# Determination of the pressure at which H12C22SN2O2 (P-1) attains a prescribed lattice parameter a

Calculations with rVV10, performed with the unnamed code, are used to establish at which pressure the lattice parameter a of H12C22SN2O2 (P-1) comes to 6.582 Å within 0.030 Å. The settings open to calculation are restricted to 0, 1, 2, 3 and 4 GPa.

A first calculation is made at 3 GPa, giving 6.655 Å.

Because the current result is too high and pressure usually shortens the lattice parameters, the search proceeds to 4 GPa. The value found there is 6.567 Å.

With this result the target of 6.582 Å is reached within the tolerance, and the search is ended.